The task is to find a longitudinal speed of sound of 3.356 km/s, within 0.100 km/s, among 11 crystals of space group Pm. Candidates are calculated one at a time using PET-OMat-S in UPET 0.3.1. Below is the mean nearest-neighbour distance of each candidate, as obtained in earlier calculations.

```
candidate      mean nearest-neighbour distance (Å)
CoPt3Si4                                     2.371
Co2Pt2Si3Ge                                  2.328
Nb3IrSi4                                     2.528
Ga3In3SbAs2P3                                2.505
SiGe3Sn2N8                                   1.851
ZrTa3Si3Ge                                   2.553
PdPtSi2                                      2.440
Y2Sc3In3N8                                   2.308
CoCuAu2Pd2                                   2.628
HfV2WSi4                                     2.490
Mg3Zn2Cd3Te8                                 2.760
```

The choice is guided by earlier results for crystals of space group Pm: where the mean nearest-neighbour distance is larger, the longitudinal speed of sound is mostly lower.

First, HfV2WSi4: the result is 6.034 km/s. This is too high, so the next candidate has a larger mean nearest-neighbour distance: Mg3Zn2Cd3Te8, with 2.760 Å. It gives 3.368 km/s. That meets the target of 3.356 km/s within the tolerance. The search ends here, after two runs.